Among 10 crystals of space group Cm, I want one whose transverse speed of sound is 4.894 km/s, within 0.100 km/s. I run PET-OMAD-S+D3(BJ) in UPET 0.3.1, one candidate after another.

Known mean atomic mass for all candidates:

| candidate | mean atomic mass (u) |
|---|---|
| AlGaInN3 | 42.3 |
| Sc2AlInN4 | 36.0 |
| Al3Ga2InAs3P3 | 54.4 |
| Ga4In2AsP5 | 61.5 |
| AlGaInP3 | 50.7 |
| Sc2Al3GaN6 | 27.1 |
| YAl4GaN6 | 29.2 |
| AlGaInAs3 | 72.7 |
| Al3GaIn2As3P3 | 58.2 |
| AlGaInSb3 | 96.1 |

Among crystals of space group Cm, a higher mean atomic mass has mostly gone with a lower transverse speed of sound in earlier results. This guides my choice. I begin with Al3Ga2InAs3P3 and get a transverse speed of sound of 2.955 km/s. Too low a result was obtained, and the next candidate, Sc2Al3GaN6, was picked for its lower mean atomic mass of 27.1 u. Its result is 6.036 km/s. A straight line through the last two results puts the target at a mean atomic mass of about 37.2 u. Of those left, Sc2AlInN4 comes nearest, at 36.0 u. It gives 4.898 km/s. That is the crystal sought. I needed three runs to find it.